Finding the biaxial strain in the (001) plane that gives CoGe (P2_13) the wanted density

For CoGe (P2_13), we want the biaxial strain in the (001) plane at which its density equals 9.22 g/cm³ within 0.02 g/cm³. Runs with r2SCAN in VASP settle this. Only the settings -3.6, -2.4, -1.2 and 0 % were available for the calculations.

Starting with 0 %, we get 9.10 g/cm³.
The value so far is too low. Since stretching a crystal usually lowers its density, the next setting should lie on the side that corrects this, so we try -2.4 %, which gives 9.32 g/cm³.
The straight line through the last two points meets the target at roughly -1.3 %. At -1.2 %, the closest available setting, the result is 9.22 g/cm³.
With this result inside the tolerance, we can stop the search.

All of the runs described above are gathered in the table that follows, in the order they were made.

| strain (%) | density (g/cm³) |
|---|---|
| 0 | 9.10 |
| -2.4 | 9.32 |
| -1.2 | 9.22 |